Step by step: choosing the number of layers for a wanted band gap in GaSe (P-6m2)

In this example, the question is at which number of layers the band gap of GaSe (P-6m2) reaches 1.250 eV, within 0.050 eV. To answer it, we run calculations with PBEsol+D3(BJ) in SIESTA. One detail to keep in mind is that the crystal structures were relaxed with PBE+D3(BJ) before these calculations were made. Keep in mind that runs can only be done at the following settings: 1, 2, 3 and 4 layers.

At 4 layers, the first run comes out at 1.089 eV.

Because we started at an extreme setting and the result was too low, there is only one direction left to go. Next comes 3 layers, which gives 1.239 eV.

This result is close enough to the target of 1.250 eV, and the search stops here after two runs.